Which of 11 crystals that contain phosphorus has a minimum direct gap of 2.039 eV, within 0.070 eV? The minimum direct gap is calculated with HSE06+D3(BJ) in VASP, one candidate at a time. These calculations start from structures already relaxed with PBEsol. For guidance, here is the known mean atomic mass of each candidate:

| candidate | mean atomic mass (u) |
|---|---|
| GaIn3AsP3 (Amm2) | 73 |
| Al2AsP (R3m) | 40 |
| Na3AlP2 (Ibam) | 26 |
| Al5SbAs2P2 (I-4m2) | 47 |
| Ga5SbAs2P2 (I-4m2) | 68 |
| Al3AsP2 (P3m1) | 36 |
| Ga2AsP (P-4m2) | 61 |
| InP (zinc blende) | 73 |
| Al2GaAs2P (Imm2) | 51 |
| AlIn4As3P2 (C2) | 77 |
| GaIn2P3 (I-4m2) | 65 |

Earlier work on crystals that contain phosphorus links mean atomic mass to minimum direct gap. A higher mean atomic mass mostly comes with a smaller minimum direct gap. The choice of candidates follows this.

1. Na3AlP2 is calculated first and gives 2.361 eV.
2. Since the result is too high, the next choice is Al3AsP2, with a higher mean atomic mass of 36 u. The calculation gives 3.258 eV.
3. Al3AsP2 does not follow the rule of thumb. Its result lies further from the target. The mean atomic mass is clearly not the only factor, and the search goes on. Since the result is too high, the next choice is GaIn2P3, with a higher mean atomic mass of 65 u. The calculation gives 1.738 eV.
4. Drawing a straight line through the last two points gives a mean atomic mass near 59 u. Ga2AsP, at 61 u, is the nearest remaining choice. It yields 2.010 eV.

This crystal meets the target. No further candidates are needed.